**Finding the right pressure for a target lattice parameter a in In7Au4Sb (Amm2)**

For In7Au4Sb (Amm2), I searched for the pressure that sets its lattice parameter a to 4.585 Å, within 0.003 Å, using PBEsol in VASP 6.6.1. The settings available to me were limited to 0, 1, 2, 3 and 4 GPa.

At 0 GPa, the result is 4.649 Å.

So far the value was too high. It is well established that pressure usually shortens the lattice parameters, so the next setting to try was 2 GPa, and it gave 4.610 Å.

Fitting a straight line to the last two runs points to about 3.3 GPa. The nearest setting, 3 GPa, gives 4.592 Å.

Still not there, although the trend is right. A step further, to 4 GPa, gives 4.575 Å.

No available setting meets the target of 4.585 Å within the tolerance. It sits between the results for 3 GPa and 4 GPa, which are neighbours, and the nearer one is 3 GPa at 4.592 Å. Interpolating linearly between the two puts the target at about 3.4 GPa.